Selection among crystals that contain cobalt by density

Problem: from 12 crystals that contain cobalt, find a crystal with a density of 16.1 g/cm³ (tolerance 0.4 g/cm³). The density is computed with PBEsol in the unnamed plane-wave code for one candidate at a time. For all candidates the mean atomic mass is known in advance:

| candidate | structure | mean atomic mass (u) |
|---|---|---|
| CoSi | P2_13 | 44 |
| Co2RhW | P4/mmm | 101 |
| CoNiSi2Ge2 | R3m | 53 |
| Mn3Co2NiGe6 | Cmmm | 65 |
| CoW | Pmma | 121 |
| Co2CuS4 | spinel | 44 |
| TaCo2Mo | Cmmm | 99 |
| TaCoIr | Imma | 144 |
| Cd2Co3Cu3N2 | P-4m2 | 62 |
| CoAgGe2 | Pmn2_1 | 78 |
| TiCoCu2 | P4mm | 58 |
| Mn7Co | Cmmm | 55 |

The choice is guided by a trend seen in earlier results for crystals that contain cobalt: where the mean atomic mass is higher, the density is mostly higher.

We start with Co2RhW, which gives 13.8 g/cm³.

The last value is too low. Choosing a higher mean atomic mass leads to CoW, with a mean atomic mass of 121 u, which gives 15.9 g/cm³.

This crystal is the one sought, and the search ends.